Calculations with r2SCAN in VASP 6.6.1 are used to find the pressure that gives ZrO2 (P4_2/nmc) a linear thermal expansion coefficient at 300 K of 5.65 ×10⁻⁶/K, with a tolerance of 0.20 ×10⁻⁶/K. Runs are available at 0, 5, 10, 15 and 20 GPa and at no intermediate or further settings.

The first run, at 0 GPa, gives 10.14 ×10⁻⁶/K. The first run used a setting at one end of the available range, and the result was too high. Only settings on one side are therefore left, and 5 GPa was run next. It gave 8.30 ×10⁻⁶/K. A straight line through the last two runs reaches the target at about 12.2 GPa. The nearest available setting is 10 GPa, which gives 7.24 ×10⁻⁶/K. Continuing in the same direction to 15 GPa gives 6.38 ×10⁻⁶/K, as the previous step was too short. Drawing a straight line through the last two points puts the target near 19.2 GPa. The run at 20 GPa, the nearest available setting, gives 5.73 ×10⁻⁶/K. This is sufficiently close to the target of 5.65 ×10⁻⁶/K, so the search ends after five runs.